This section concerns the biaxial strain in the (010) plane needed for the density of WMo (Ama2) to reach 14.175 g/cm³, within a tolerance of 0.030 g/cm³. I ran PBEsol calculations in VASP at successive settings. Calculations can be carried out only at the following settings: 0, +1.2, +2.4 and +3.6 %.

I started the search at 0 %, which gave 14.704 g/cm³. The value obtained so far was too high. Since stretching a crystal usually lowers its density, I chose +1.2 % as the next setting, which gave 14.521 g/cm³.

A linear estimate from the last two runs places the target near +3.5 %. I therefore ran at +3.6 %, the closest setting available, and obtained 14.155 g/cm³. The result agrees with the target within the tolerance, and the search was complete after three runs.